# Which of the crystals that contain cobalt has the wanted magnetocrystalline anisotropy per volume?

I have 13 crystals that contain cobalt to choose from and want one with a magnetocrystalline anisotropy per volume of -0.32 MJ/m³, within 0.02 MJ/m³. The magnetocrystalline anisotropy per volume is calculated with r2SCAN in the unnamed code, candidate by candidate.

For each candidate, the orbital moment of the most magnetic element is known from earlier calculations and is given here.

```
candidate,structure,orbital moment of the most magnetic element (μB)
ZnFe2Co4Si,P4/nmm,0.039
MnCoRhGe,F-43m,0.017
Mn4Co3Ni,P4/mmm,0.007
CoPt7,Fm-3m,0.043
CoPt2,I4/mmm,0.069
Mn4Co3Pt,P4/mmm,0.011
Sc2AlCo,P4/mmm,0.044
FeCo2Si,Heusler,0.035
ZnFeCo2,Heusler,0.039
ZnFe2Co4Si,P4/mmm,0.037
Sc2InCo,P4/mmm,0.046
CaCoNiGe2,I-4m2,0.047
Sc2GaCo,P4/mmm,0.044
```

Within crystals that contain cobalt, the earlier data show that a higher orbital moment of the most magnetic element usually means a lower magnetocrystalline anisotropy per volume. This guides which crystal I look at next.

For Sc2GaCo, the first crystal I calculate, the result is 0.10 MJ/m³.

To bring the value down, I go to a crystal with a higher orbital moment of the most magnetic element: CaCoNiGe2 (0.047 μB). It gives -0.47 MJ/m³.

The result lies below the target. Next I take Sc2InCo, with a lower orbital moment of the most magnetic element of 0.046 μB, and obtain 0.05 MJ/m³.

My three runs did not turn up the crystal I was after. Judging by the results and by the rule that steered the search, its orbital moment of the most magnetic element ought to lie between 0.046 μB and 0.047 μB. I have no untried candidate there, so I stop. The best I found was CaCoNiGe2, at -0.47 MJ/m³.